We have 11 films with (001) faces to choose from. We want one with an electron affinity of 2.70 eV, give or take 0.07 eV. Each candidate is calculated in turn with PBEsol in Quantum ESPRESSO. The table below lists the band gap for every candidate, taken from earlier calculations.

| candidate | crystal structure | film | band gap (eV) |
|---|---|---|---|
| HfGeO4(001) | I4_1/a | 5.2 Å | 3.45 |
| NaBr(001) | rock salt | 5.9 Å | 4.35 |
| ScGaO3(001) | Pnma | 7.5 Å | 2.91 |
| RbTcO4(001) | I4_1/a | 6.5 Å | 3.65 |
| ZrTiO4(001) | C2/m | 14.5 Å | 2.91 |
| Os3Te2Se4(001) | – | 9 Å, Te at the surface | 0.20 |
| HfO2(001) | I4_1/amd | 13.1 Å | 3.62 |
| SrGeF6(001) | Fm-3m | 12.6 Å | 5.81 |
| CdSe2O5(001) | C2/c | 7.8 Å | 3.12 |
| WPbO4(001) | I4_1/a | 14.9 Å | 3.05 |
| ZrHfO4(001) | – | 7 Å, O at the surface | 3.66 |

Earlier results for films with (001) faces show that those with a larger band gap mostly have a smaller electron affinity. We use this to guide the choice.

First up is HfO2(001), with an electron affinity of 2.31 eV. We are below the target. So we look for a smaller band gap. ZrTiO4(001), at 2.91 eV, gives 3.99 eV. A straight line through the last two results puts the target at a band gap of about 3.46 eV. Of the crystals left, HfGeO4(001) comes nearest, at 3.45 eV. It gives 3.98 eV. After three runs, the search stops here without a match. The results so far, read together with the rule that guided the search, put the wanted band gap between 3.45 eV and 3.62 eV. None of the untried candidates falls in that range. The closest result was for HfO2(001), at 2.31 eV.